Which of 10 crystals of space group Pnma had a band gap of 1.232 eV, within 0.100 eV? The band gap was calculated for one candidate at a time with rev-vdW-DF2 in Quantum ESPRESSO 7.5.

Previous calculations supplied the starting point, namely the mean nearest-neighbour distance of each candidate, listed here.

| candidate | mean nearest-neighbour distance (Å) |
|---|---|
| SnCl2 | 2.7447 |
| MoS3 | 2.1990 |
| BiSBr | 2.7790 |
| Y2Se3 | 2.8902 |
| BiSCl | 2.7419 |
| BePbF4 | 1.6907 |
| GeF2 | 1.9021 |
| SnICl | 2.8248 |
| BiSI | 2.8330 |
| PbF2 | 2.4555 |

Previous calculations on crystals of space group Pnma had shown a tendency for the band gap to be smaller when the mean nearest-neighbour distance was larger. That tendency guided which candidate came next. First came GeF2, and its band gap turned out to be 4.161 eV. Since the value was above the target, BiSCl was tried next, with a larger mean nearest-neighbour distance of 2.7419 Å. The result was 1.735 eV. Too high, and the search moved to a larger mean nearest-neighbour distance, choosing BiSI (2.8330 Å), which gave 1.655 eV. With the result too high, the next pick was Y2Se3, whose mean nearest-neighbour distance was larger at 2.8902 Å. It gave 0.363 eV. The search ended without a match. Judging by the results so far and the rule that had guided the search, the crystal we wanted should have had a mean nearest-neighbour distance between 2.8330 Å and 2.8902 Å, yet none of the untried candidates fell in that range. The closest result, after four runs, was that of BiSI, at 1.655 eV.